**Crystals of space group C2/c that contain carbon: search for a prescribed formation energy**

The aim is to identify which of 9 crystals of space group C2/c that contain carbon has a formation energy of −0.16 eV/atom, within 0.03 eV/atom. The formation energy is calculated for one candidate at a time, using PET-OMat-S in UPET. The following table gives the mean nearest-neighbour distance of each candidate, taken from previous calculations.

| candidate | mean nearest-neighbour distance (Å) |
|---|---|
| HfNbC2 | 2.28 |
| Ta2NbC3 | 2.23 |
| HfNb2CN2 | 2.19 |
| Mn5C2 | 1.97 |
| Ta2VC3 | 2.14 |
| TaNb2C3 | 2.23 |
| NaLiC2 | 1.82 |
| TiTaWC3 | 2.18 |
| CaC2 | 1.69 |

For crystals of space group C2/c that contain carbon, previous results indicate that the formation energy is mostly lower where the mean nearest-neighbour distance is larger. The next candidate is chosen on this basis. Starting with Ta2NbC3, the result obtained is −0.60 eV/atom. This is too low, so a crystal with a smaller mean nearest-neighbour distance is chosen next: Mn5C2, with a mean nearest-neighbour distance of 1.97 Å. It gives −0.16 eV/atom. With this result the search is complete after two runs. The crystal matches −0.16 eV/atom within the tolerance.